Finding a chosen transverse speed of sound in one of the crystals that contain chlorine

The task is to find a crystal with a transverse speed of sound of 1.38 km/s, within 0.06 km/s, among 13 crystals that contain chlorine. Calculations run one by one with PET-MAD-S 1.6 in UPET.

The volume per atom of each candidate is known from earlier calculations. The table below lists them.

```json
[
  {"candidate": "NaLi5Br2Cl4", "structure": "C2/m", "volume per atom (Å³)": 19.00},
  {"candidate": "Rb2CdI2Cl2", "structure": "I4/mmm", "volume per atom (Å³)": 36.27},
  {"candidate": "Tl3Br2Cl", "structure": "P-6m2", "volume per atom (Å³)": 35.89},
  {"candidate": "NaInICl", "structure": "P4/mmm", "volume per atom (Å³)": 34.41},
  {"candidate": "CsKSnCl6", "structure": "F-43m", "volume per atom (Å³)": 29.90},
  {"candidate": "Ca3SbCl3", "structure": "Pm-3m", "volume per atom (Å³)": 30.01},
  {"candidate": "Co2NCl", "structure": "P-4m2", "volume per atom (Å³)": 12.41},
  {"candidate": "CsSrBrCl2", "structure": "P4mm", "volume per atom (Å³)": 38.85},
  {"candidate": "Mg2PCl", "structure": "P3m1", "volume per atom (Å³)": 21.48},
  {"candidate": "Na2Zr3Cl8", "structure": "R3m", "volume per atom (Å³)": 23.90},
  {"candidate": "RbKTiCl6", "structure": "F-43m", "volume per atom (Å³)": 27.11},
  {"candidate": "Li4AgCl5", "structure": "I4/mmm", "volume per atom (Å³)": 18.28},
  {"candidate": "YZrHCl", "structure": "R3m", "volume per atom (Å³)": 19.46}
]
```

The search relies on earlier results for crystals that contain chlorine. In these, the transverse speed of sound is mostly lower where the volume per atom is larger.

The search starts with NaLi5Br2Cl4, which gives 2.61 km/s. The result is above the target. NaInICl has a larger volume per atom (34.41 Å³) and is tried next. It gives 1.36 km/s. This is the crystal the search was for. The search ends.